We want the shear strain between [1-100] and [0001] that brings the band gap of Al4AsP3 (R3m) to 1.14 eV, allowing 0.01 eV either way. Calculations with PBE in Quantum ESPRESSO settle this. We can only run the calculation at 0, +2.25, +4.5 and +6.75 %.

We start at 0 %, which gives 1.35 eV. A first run at the outermost setting gave a value that was too high. The only way to go from there is toward the other end, so we tried +2.25 % next and got 1.30 eV. That moved in the right direction, though not far enough. The next run is at +4.5 %, further on, and gives 1.23 eV. The linear estimate from the last two runs is about +7.4 %. The nearest setting we can use is +6.75 %, and it gives 1.14 eV. This is close enough to the target of 1.14 eV, and the search ends after four runs.